The biaxial strain in the (010) plane is sought at which LaBN2 (P-1) has a volume per atom of 12.32 Å³, within 0.04 Å³, using calculations with PBEsol in VASP. Runs could be performed at -3, -1.5, 0, +1.5 and +3 % and at no other settings.

At 0 %, the first run yields 12.40 Å³.

Since stretching a crystal usually gives it more volume and the present value is too high, -1.5 % is the natural next setting. It yields 12.19 Å³. The target of 12.32 Å³ lies between the results for the neighbouring settings -1.5 % and 0 %, yet neither comes within the tolerance. The closer is 0 %, with 12.40 Å³, and a straight line between the two results reaches the target at about -0.6 %.